# On the strain along [001] under uniaxial stress required for a given density in FeSn2 (I4/mcm)

The question addressed here is what strain along [001] under uniaxial stress gives FeSn2 (I4/mcm) a density of 8.838 g/cm³, allowing a deviation of 0.010 g/cm³. It is answered by calculations with PBEsol in VASP. Calculations are available only at -2, -1, 0, +1 and +2 %.

The first run, at 0 %, gives 8.951 g/cm³. The result up to this point is too high. Given that stretching a crystal usually lowers its density, the setting +1 % is taken next, and it gives 8.894 g/cm³. Fitting a straight line to the two most recent points suggests about +2.0 %. The closest setting that can be used is +2 %, where the result is 8.836 g/cm³. This value meets the target within the tolerance, and the search is therefore complete.